## A target Young's modulus among crystals that contain bismuth

The search covers 14 crystals that contain bismuth. For each candidate, UPET 0.3.1 calculates the Young's modulus with PET-MAD-S 1.6+D3(BJ). The target is 248 GPa, with a tolerance of 5 GPa.

The table below gives the known volume per atom of each candidate. The values are taken from earlier calculations.

| candidate | volume per atom (Å³) |
|---|---|
| LiMoBiO6 (Imma) | 15.67 |
| BiSb3Te6 (Pm) | 33.44 |
| ScBiN2 (C2/m) | 13.85 |
| Bi4Sb2Te9 (C2/m) | 34.35 |
| BiSbN2F2 (C2/c) | 14.54 |
| Bi4Sb2Te9 (Cm) | 34.32 |
| Bi2Sb2TeSe3S2 (Pm) | 28.03 |
| Bi2Sb2Se3S3 (Pm) | 26.41 |
| BiAs3Te5Se (Cm) | 29.47 |
| Bi2TeSeS (R3m) | 29.44 |
| NaBiS2 (Cmmm) | 23.32 |
| BiSb3Te4Se2 (Pm) | 31.41 |
| Bi4Te3Se3 (R-3m) | 31.69 |
| TaNbBi2 (Imm2) | 22.51 |

In earlier results for crystals that contain bismuth, the volume per atom and the Young's modulus mostly move in opposite directions. Candidates with a larger volume per atom are therefore expected to have a lower Young's modulus. This guides the choice. The search begins with NaBiS2, which gives a Young's modulus of 72 GPa. The target is higher than this result. The next choice is ScBiN2, whose volume per atom is smaller, at 13.85 Å³. It gives 245 GPa. The target of 248 GPa is met by ScBiN2, with 245 GPa.